The strain along [010] under uniaxial stress that gives WMo3N4 (C2/m) a chosen density

Runs with PET-OMat-S in UPET search for the strain along [010] under uniaxial stress that brings the density of WMo3N4 (C2/m) to 10.939 g/cm³, within 0.020 g/cm³. Runs are possible only at -3, -1.5, 0, +1.5 and +3 %.

The first run, at 0 %, gives 10.863 g/cm³. So far the result is too low, and stretching a crystal usually lowers its density. That points to -1.5 %, which gives 10.950 g/cm³. This lies within the tolerance. Done in two runs. By interpolation between runs, about -1.31 % would give exactly 10.939 g/cm³.